Question: at which pressure does Na2Au2TeSe (P4mm) reach a lattice parameter a of 4.331 Å, to within 0.003 Å? The answer comes from PET-MAD-S 1.6 calculations run in UPET. We only have calculations at 0, 0.5, 1 and 1.5 GPa, so those are the settings to choose from.

At 0 GPa, the first result is 4.396 Å. The value so far is too high. Since pressure usually shortens the lattice parameters, the next setting to try is 0.5 GPa, which gives 4.373 Å. From the last two runs, a linear estimate gives roughly 1.41 GPa. The next run is at 1.5 GPa, the nearest available, and gives 4.330 Å. That result is within the tolerance, which ends the search.